We look for the thickness of a film with (10-10) faces that gives AgCl (wurtzite) an electron affinity of 3.71 eV, to within 0.06 eV. Each run is a PBE calculation in VASP. All structures come from an earlier relaxation with PBEsol. The choice of settings is fixed. Calculations can be done at 3.6, 7.3, 10.9 and 14.5 Å, and at no other values.

The first run, at 7.3 Å, gives 4.65 eV. Too high, then. With one run, the direction is not yet clear. We try 10.9 Å next and get 4.82 eV.

The change went the wrong way. So the next run is at 3.6 Å. The result is 3.67 eV. This is within the tolerance. The search ends.